Using UPET 0.3.1 and PET-OMAD-S, the bulk modulus of 14 crystals that contain boron is calculated one candidate at a time until a value of 105.4 GPa within 6.0 GPa is found. For each candidate, the formation energy has been obtained in earlier calculations. The values are as follows.

```
candidate	structure	formation energy (eV/atom)
InBSbP	R3m	0.1086
Al2In3BN6	P31m	-0.4252
B4Sb2AsP	Cm	0.1253
Al2B4Sb2As3P	Cm	0.0771
Ga2BSbAs2	P3m1	-0.0482
OsB2	P6_3/mmc	-0.2323
B4P3N	Cm	-0.3223
TiAl2B6	R-3m	-0.3839
AlIn2BSb4	Cm	0.1731
BAs	zinc blende	-0.0228
Ti3Ta3Si2B	P31m	-0.6524
InB2SbP2	P3m1	0.2109
AlB4As5	Imm2	0.0061
AlBSbP	P3m1	-0.0675
```

Among crystals that contain boron, a higher formation energy has mostly gone with a lower bulk modulus in earlier results. The choice of candidate is guided by this. The bulk modulus of BAs, taken first, comes out as 133.7 GPa. As the last value lies above the target, Al2B4Sb2As3P, with a higher formation energy of 0.0771 eV/atom, follows. It yields 93.5 GPa. A straight-line estimate through the last two results gives a formation energy of about 0.0475 eV/atom. The nearest remaining candidate, AlB4As5 at 0.0061 eV/atom, yields 114.2 GPa. In total, three runs were made. According to the results and the rule of the search, the formation energy of the wanted crystal should lie between 0.0061 eV/atom and 0.0771 eV/atom. Since no untried candidate has a value in that range, the search is stopped. The nearest result was that of AlB4As5, 114.2 GPa.